Target: a density of 9.259 g/cm³ for Mn6GaBi (P-6m2), within 0.005 g/cm³. Variable: strain along [0001] under uniaxial stress. Method: PBE in VASP. The available settings are limited to -0.8, 0, +0.8 and +1.6 %.

The search begins at 0 %, with a result of 9.282 g/cm³. The result so far is too high, and stretching a crystal usually lowers its density. This points to +1.6 %, which gives 9.226 g/cm³. The last two runs, joined by a straight line, put the target near +0.66 %. The run at +0.8 %, the closest setting available, gives 9.262 g/cm³. This is within tolerance. The search ends.